Here, 10 crystals that contain boron are candidates, and the task is to find one whose effective hole mass is 0.340 mₑ, within 0.030 mₑ. Effective hole mass is calculated for each in turn with LDA in CP2K 2026.2.

Each candidate's band gap, known from earlier calculations, is given in the following table.

| candidate | structure | band gap (eV) |
|---|---|---|
| GaB3P2N2 | P-6m2 | 0.57 |
| B4Sb3P | P-43m | 0.84 |
| Ga2BP3 | P3m1 | 0.72 |
| AlBSbP | P3m1 | 0.71 |
| BP | wurtzite | 0.87 |
| Al2GaB3N6 | Amm2 | 1.83 |
| GaBSbP | P3m1 | 0.61 |
| AlGaB2N4 | Pmm2 | 2.21 |
| GaBS2 | P-6m2 | 1.16 |
| InBN2 | Pmn2_1 | 1.19 |

For crystals that contain boron, earlier results indicate that the effective hole mass is mostly larger where the band gap is larger, which informs the choice of candidate.

The first candidate is GaB3P2N2, with an effective hole mass of 0.182 mₑ. Too low. Next comes BP, whose band gap is larger at 0.87 eV, and it gives 0.375 mₑ. Drawing a straight line through the last two results points to a band gap of about 0.82 eV. B4Sb3P, with 0.84 eV, is nearest among those left and gives 0.332 mₑ. This is within the tolerance of the target, so this crystal is the one sought.